The task is to find which of 10 crystals that contain vanadium has a mean nearest-neighbour distance of 2.3340 Å, within 0.0300 Å. Single-candidate runs with PBE in Quantum ESPRESSO 7.5 are used.

Candidates and their known mean atomic mass:

| candidate | structure | mean atomic mass (u) |
|---|---|---|
| TiVO4 | Pc | 27.13 |
| V2C | CdI2 type | 37.96 |
| VN | wurtzite | 32.47 |
| NbV | Cmmm | 71.92 |
| ZrNb2V2N5 | Imm2 | 44.90 |
| Nb3VSiC3 | P3m1 | 49.22 |
| TaVO5 | Pmn2_1 | 44.56 |
| VFe | CsCl type | 53.39 |
| Hf2TaVO8 | P2/m | 59.74 |
| TaVSe5 | Pmm2 | 89.54 |

Trend for crystals that contain vanadium from earlier results: higher mean atomic mass, mostly larger mean nearest-neighbour distance. The search follows this trend. TaVO5 is taken first. Result: 1.7856 Å. Below target, so the next choice is TaVSe5, with a higher mean atomic mass of 89.54 u. It yields 2.3417 Å. This crystal satisfies the tolerance for the target value 2.3340 Å, which ends the search after two runs.